### Finding a crystal with a given band gap among crystals that contain nitrogen

Target: a band gap of 4.1 eV, within 0.1 eV, from a pool of 12 crystals that contain nitrogen. Each run covers one candidate, using WC in FLEUR. Geometries were relaxed with PBEsol before the runs reported here. Each candidate's mean atomic mass is known beforehand and given below.

| candidate | structure | mean atomic mass (u) |
|---|---|---|
| NbCrN2 | Fd-3m | 43 |
| YScAlN3 | P3m1 | 34 |
| Y2ScAlN4 | R-3m | 38 |
| ZrTa2N3 | P-3m1 | 83 |
| Si5GeN8 | F-43m | 23 |
| AlBN2 | P3m1 | 16 |
| YSc2In2N5 | I4mm | 48 |
| TaRuCN | R3m | 77 |
| Ca2HN | P-3m1 | 24 |
| Al3P2N | I-4m2 | 26 |
| ZrMoN2 | P-3m1 | 54 |
| SrMg2N2 | P4mm | 33 |

Earlier results for crystals that contain nitrogen show that those with a higher mean atomic mass mostly have a smaller band gap. This guides the choice of candidates.

First up is Ca2HN: 1.6 eV.

With the result too low, we turn to AlBN2, which has a lower mean atomic mass (16 u). Result: 4.1 eV.

With this result, the crystal that was looked for is found after two runs.